The task is to find, among 12 point defects in crystals that contain scandium, a crystal whose substitution energy is 3.898 eV. A deviation of 0.200 eV is allowed. The calculations use PBEsol in VASP, one crystal after another.

Start with what is known. Earlier calculations give the following changes in volume per atom for the candidates.

| candidate | crystal structure | defect | change in volume (%) |
|---|---|---|---|
| Sc3In2N5 | C2/m | Zr-doped, cell of 30 atoms | -0.396 |
| Sc2AlSi2 | P4/mbm | Ge-doped, cell of 30 atoms | 0.057 |
| Sc2Sb2Te5Se | Cm | Sn-doped, cell of 30 atoms | 3.657 |
| ScAl | CsCl type | Zr-doped, cell of 32 atoms | -0.004 |
| ScNi2 | cubic Laves | Hf-doped, cell of 24 atoms | -0.031 |
| Sc3GaInN5 | Cm | Zr-doped, cell of 30 atoms | 0.552 |
| NaScO2 | R-3m | Pb-doped, +4.5% biaxial strain in the (0001) plane, cell of 28 atoms | 3.068 |
| ScAl2 | cubic Laves | Ge-doped, cell of 24 atoms | -0.488 |
| ScTaFe2 | Heusler | Ni-doped, cell of 32 atoms | 0.319 |
| Sc3InN4 | Cmmm | Al-doped, cell of 32 atoms | -2.134 |
| Sc2Ga2InN5 | R3m | Sn-doped, cell of 40 atoms | 1.462 |
| Sc3Ta3Al2N2 | Amm2 | Zn-doped, cell of 30 atoms | -0.421 |

Among point defects in crystals that contain scandium, a larger change in volume per atom mostly goes with a higher substitution energy. This is known from earlier results, and it guides our choice.

Start with Sn-doped Sc2Ga2InN5. Its substitution energy is 1.716 eV.

The value falls short of the target. Next is Pb-doped NaScO2, with a larger change in volume per atom, namely 3.068 %. The calculation gives 3.949 eV.

This crystal meets the target of 3.898 eV. We stop after two runs.